Calculations with PBEsol, performed in Quantum ESPRESSO, were used to establish at which pressure the electronic permittivity of MgZnO2 (P3m1) came to 3.787 within a tolerance of 0.004. The calculations were restricted to 0, 2.5, 5 and 10 GPa, and no other settings were available.

The initial setting was 5 GPa, for which 3.766 was obtained. Being too low, the result called for a second run, since one run alone did not indicate the direction. At 2.5 GPa, the value was 3.788. As this was within the tolerance, the search stopped at that point.